This search looked for the strain along [100] under uniaxial stress at which BeO (P4_2/mnm) had a band gap of 7.88 eV, within 0.01 eV. All runs used r2SCAN in the unnamed code. Runs could be carried out only at 0, +1.5, +3 and +4.5 %.

At 0 %, the first calculation gave 8.09 eV. The opening run sat at one end of the range of settings, and its result was too high. That left settings on one side only, and the run at +1.5 % that followed gave 8.02 eV. Drawing a straight line through the last two results gave about +4.5 % for the target. The run at +4.5 %, the nearest possible setting, gave 7.88 eV. This was close enough to the target, and we stopped the search at that point.